CsClO3 (R3m): mean nearest-neighbour distance as controlled by biaxial strain in the (11-20) plane

The question addressed here is what biaxial strain in the (11-20) plane gives CsClO3 (R3m) a mean nearest-neighbour distance of 1.8742 Å, to within 0.0010 Å. Each step is a calculation with PBE+D3(BJ), carried out in CP2K. The available settings are limited to -1.5, -0.75, 0, +0.75 and +1.5 %.

Run 1 is at -0.75 % and gives 1.8769 Å. The current value is too high, and stretching a crystal usually moves its atoms apart. The search therefore continued with -1.5 %, which produced 1.8704 Å. The search ends without a match. The target of 1.8742 Å lies between the results for -1.5 % and -0.75 %, which are neighbours among the available settings, yet both are outside the tolerance. -0.75 % comes closest with 1.8769 Å. Interpolating linearly gives roughly -1.06 %.